Which of 9 crystals of space group Fd-3m that contain oxygen has an elastic constant C11 of 281.01 GPa, within 3.00 GPa? To find out, we calculate the elastic constant C11 with PBEsol in the unnamed plane-wave code for one candidate after another.

We already have the mean nearest-neighbour distance of every candidate from earlier calculations. These values are:

| candidate | mean nearest-neighbour distance (Å) |
|---|---|
| La2Mn2O7 | 2.014 |
| Lu2Sn2O7 | 2.099 |
| Sn2As2O7 | 2.089 |
| Y2Mn2O7 | 1.965 |
| La2Zr2O7 | 2.159 |
| Lu2Ge2O7 | 1.964 |
| Mn2Sb2O7 | 1.974 |
| Lu2Ti2O7 | 2.002 |
| Lu2Hf2O7 | 2.106 |

We rely on a trend seen in earlier results for crystals of space group Fd-3m that contain oxygen. Those with a larger mean nearest-neighbour distance mostly have a lower elastic constant C11.

For the first candidate, Y2Mn2O7, the elastic constant C11 comes out as 355.89 GPa.

Since the result exceeds the target, the next choice is Lu2Hf2O7, whose mean nearest-neighbour distance of 2.106 Å is larger. It yields 331.57 GPa.

The result lies above the target, so the search moves to a larger mean nearest-neighbour distance. La2Zr2O7, at 2.159 Å, gives 279.01 GPa.

That matches the target of 281.01 GPa, so this crystal is the one sought.